SevenNet-0 calculations in SevenNet 0.13.0, one candidate at a time, seek a formation energy of -1.25 eV/atom (within 0.08 eV/atom) among 12 crystals of space group P3m1. The candidates, with their known mean atomic mass:

```
candidate    mean atomic mass (u)
Al4SbAs2P                    51.3
Al3NiPt                      66.9
AlCoAu                       94.3
Hf2TiPb3O9                   78.0
HfSiSn2O8                    47.7
Al2GaSb2As                   73.7
AlIn2As3                     80.2
Mn3Ni2PtSb3                  93.6
Mg6TeSeS4                    40.1
ScAgS2                       54.2
Sn3TeSeS                     99.1
NaCoCuS2                     41.9
```

Earlier results for crystals of space group P3m1 show that a higher mean atomic mass mostly goes with a higher formation energy. This guides the choice among the candidates.

First candidate: Mn3Ni2PtSb3, giving -0.25 eV/atom. The result is too high, so Al3NiPt follows, with a lower mean atomic mass of 66.9 u. It yields -0.81 eV/atom. A linear estimate from the last two results places the target near a mean atomic mass of 45.9 u. The closest remaining candidate is HfSiSn2O8, at 47.7 u, giving -2.16 eV/atom. A straight line through the last two results puts the target at a mean atomic mass of about 60.6 u. Of those left, ScAgS2 comes nearest (54.2 u) and gives -1.23 eV/atom. The result is within the tolerance, and this crystal is the one sought.